This search covers 10 crystals that contain zirconium. The target band gap is 1.065 eV, within 0.100 eV. Candidates are calculated one after the other with PBEsol in GPAW.

Known mean atomic mass of the candidates:

| candidate | mean atomic mass (u) |
|---|---|
| ZrPtSi2 (Pmn2_1) | 85.62 |
| ZrVHg (I4mm) | 114.25 |
| ZrSnSe4 (Cmmm) | 87.64 |
| ZrSiO4 (I4_1md) | 30.55 |
| ZrSiGe2O6 (P4/mmm) | 36.06 |
| Zr2TiC (P6_3/mmc) | 60.58 |
| CsRbZrI6 (F-43m) | 119.00 |
| Zr3HfZn4O12 (R3) | 45.28 |
| Sr2ZrHfO6 (P4/mmm) | 54.09 |
| Zr2InNi2 (P4/mbm) | 82.93 |

Earlier results for crystals that contain zirconium show a trend. Those with a higher mean atomic mass mostly have a smaller band gap. This guides the choice of candidates. The search starts with ZrSnSe4. Result: 0.000 eV. This is too low. The next choice is Zr2TiC, whose mean atomic mass is lower, at 60.58 u. It gives 0.000 eV. The last result is too low, so the search moves to a lower mean atomic mass. ZrSiGe2O6 (36.06 u) gives 1.032 eV. This crystal meets the target. The search is complete.